Question: which pressure brings the volume per atom of SrIrPb2O6 (Fm-3m) to 13.73 Å³, within 0.05 Å³? Method: LDA in SIESTA. No setting other than 0, 3, 6, 9 and 12 GPa is open for a run.

The first run, at 0 GPa, gives 14.53 Å³. A value that is too high calls for a change of setting. It is known that pressure lowers the volume per atom. This points to 6 GPa. With 6 GPa, the value is 13.94 Å³. The next setting comes from a straight line through the last two runs, which gives about 8.1 GPa. The nearest available choice is 9 GPa. The run there gives 13.70 Å³. The search ends here, after three runs. The result is within the tolerance.